GaIn3Sb4 (Amm2): adjusting strain along [010] under uniaxial stress to reach a set volume per atom

The volume per atom of GaIn3Sb4 (Amm2) should come to 33.65 Å³, within 0.03 Å³. The strain along [010] under uniaxial stress that achieves this is sought with r2SCAN in VASP. At 0, +1.2, +2.4 and +3.6 % a run is possible, and at no other setting.

Run one: +2.4 %, giving 34.03 Å³. The value so far is too high. Since stretching a crystal usually gives it more volume, the next setting is 0 %. It gives 33.65 Å³. Close enough to 33.65 Å³. The search stops after two runs.